Searching among crystals of space group Pmm2 for a prescribed maximum atomic spin moment

To identify, among 9 crystals of space group Pmm2, a crystal with a maximum atomic spin moment of 0.75 μB to within 0.10 μB, r2SCAN calculations in the unnamed plane-wave code are carried out for one candidate after another. The calculations start from structures that had been relaxed with PBE. From earlier work, the density of states near the Fermi level is available for each of the candidates, and is collected in the following table.

```
candidate   DOS within 0.2 eV of the Fermi level (states/eV per atom)
Ta3Mn3Sb2                                                       0.879
ScHf2V                                                          0.826
CoNiGe2                                                         0.325
CuAuPtRu                                                        0.831
CoNiSi2                                                         0.243
Ni3Ru3P4                                                        0.374
Fe3Co5                                                          0.610
CoNiSn2                                                         0.358
MnFeCo2Ni4                                                      0.679
```

Which candidate to try is decided with reference to crystals of space group Pmm2, for which earlier work shows that a higher density of states near the Fermi level is mostly accompanied by a larger maximum atomic spin moment. The calculation for CoNiSi2, the first candidate, yields 0.57 μB. The next candidate, CoNiGe2, has a higher density of states near the Fermi level, namely 0.325 states/eV per atom, since the last result was too low. Its value is 0.80 μB. This crystal therefore meets the requirement, and the search is complete.